# Locating a specified elastic constant C33 among crystals that contain platinum

The task is to find which of 8 crystals that contain platinum has an elastic constant C33 of 167.1 GPa, within 9.0 GPa. The elastic constant C33 is calculated for one candidate at a time with PET-OMAD-S in UPET.

Values of the volume per atom, known from earlier calculations, are available for every candidate:

\begin{tabular}{lrr}
\hline
candidate & structure & volume per atom (Å³) \\
\hline
V3Pt4 & I4/mmm & 14.287 \\
Cu3Pt2 & P-3m1 & 14.793 \\
Rb2PtCl4 & P4/mmm & 31.645 \\
Li2Cd4AuPt & R3m & 17.223 \\
CuPtSb2 & P-3m1 & 19.901 \\
AuPt & R-3m & 15.913 \\
Co3PtSi4 & R3 & 11.439 \\
ZnAgPt2 & P4/mmm & 14.807 \\
\hline
\end{tabular}

The choice of candidate follows a trend from earlier results for crystals that contain platinum: where the volume per atom is larger, the elastic constant C33 is mostly lower.

1. The first run, for V3Pt4, yields an elastic constant C33 of 390.4 GPa.
2. The result is too high, so the next candidate has a larger volume per atom: CuPtSb2, with 19.901 Å³. It gives 172.1 GPa.

The result for CuPtSb2, 172.1 GPa, lies within the tolerance, and the search stops after two runs.